### The biaxial strain in its plane needed for a chosen minimum direct gap in LaBiS2O (single layer)

The question is at which biaxial strain in its plane the minimum direct gap of LaBiS2O (single layer) reaches 0.869 eV, within 0.005 eV. We answer it with PBEsol calculations in GPAW. Structure relaxation was done first, with PBE, and the values here build on those structures. The settings we can actually compute are 0, +1, +2 and +3 %, and no others.

The first run, at 0 %, gives 0.815 eV. The first run used a setting at the end of the range. Its result was too low. Only settings on one side remain. The next run uses +2 %. It gives 0.866 eV. The search ends at +2 % with 0.866 eV, after two runs.